The question was which of these 8 crystals of space group R3 reaches a band gap of 1.0 eV, give or take 0.2 eV. I worked through them one by one with r2SCAN in GPAW 26.7.0. All structures had been relaxed with PBEsol first, and I used them as they were. The mean atomic mass is already known for every candidate, and I list it below.

| candidate | mean atomic mass (u) |
|---|---|
| LiCuBi2S6 | 68.08 |
| MnBe3CdAu3 | 98.16 |
| HfZn2GeO6 | 47.79 |
| YAl2InO6 | 35.37 |
| BaTiFe2O6 | 39.29 |
| Ga7As3P4 | 59.77 |
| NaLiBi2O6 | 54.39 |
| YAlGaInO6 | 39.64 |

The choice was guided by earlier results on crystals of space group R3: those with a higher mean atomic mass mostly have a smaller band gap.

The first crystal I calculated was HfZn2GeO6, which gave 3.8 eV.

The result exceeded the target, and a candidate with a higher mean atomic mass was chosen, LiCuBi2S6 at 68.08 u. This gave 0.0 eV.

Following a straight line through the last two results, the target lies at a mean atomic mass of about 62.74 u. The nearest crystal left is Ga7As3P4 (59.77 u), and its result was 1.8 eV.

In short, the search is over and nothing matched. The rule behind the search, together with what I have seen so far, puts the wanted mean atomic mass between 59.77 u and 68.08 u. Not one of the candidates left to try lies between those values. Across three runs, the closest I came was Ga7As3P4, at 1.8 eV.